This section looks at the volume per atom of AgPt2IrMo4 (Pmm2). We look for the biaxial strain in the (001) plane where it equals 15.27 Å³, within 0.02 Å³. All runs use MACE-MPA-0 in MACE. The runs are limited to -0.75, 0, +0.75 and +1.5 %.

The first run is at 0 %. It gives 15.42 Å³.
It is known that stretching a crystal usually gives it more volume. The current value is too high, so the next setting was −0.75 %. This run gave 15.28 Å³.
This is within the tolerance of the target, so the search ends.